**Finding the biaxial strain in the (100) plane at which Ca2GeO4 (I4/mmm) reaches a target density**

At what biaxial strain in the (100) plane does Ca2GeO4 (I4/mmm) reach a density of 4.378 g/cm³, within 0.007 g/cm³? Calculations with PBEsol in Quantum ESPRESSO 7.5 can answer that, as follows. Only the following settings can be run: -0.75, 0, +0.75 and +1.5 %.

The first calculation is at 0 % and yields 4.422 g/cm³. So far the result is too high, and because stretching a crystal usually lowers its density, the search moves to +1.5 %. That run gives 4.331 g/cm³.

From a straight line through the two most recent results, the target should be at about +0.73 %. The run at +0.75 %, as close as possible to that, gives 4.377 g/cm³. That is within tolerance of the target, so the search stops here.